The question was at which biaxial strain in the (0001) plane the density of NbMo3C2N2 (P3m1) would reach 8.262 g/cm³, within 0.020 g/cm³. Calculations with r2SCAN+D3(BJ) in the unnamed code were used to answer it. No settings other than 0, +1.2, +2.4 and +3.6 % could be used for the runs.

At 0 %, the first calculation yielded 8.700 g/cm³. Because stretching a crystal usually lowers its density, and the value up to this point was too high, +1.2 % was taken as the next setting. It yielded 8.545 g/cm³. The last two runs, joined by a straight line, pointed to about +3.4 %. The next run was therefore made at +3.6 %, the nearest setting available, and gave 8.250 g/cm³. It fell within the tolerance, so the search stopped at this point.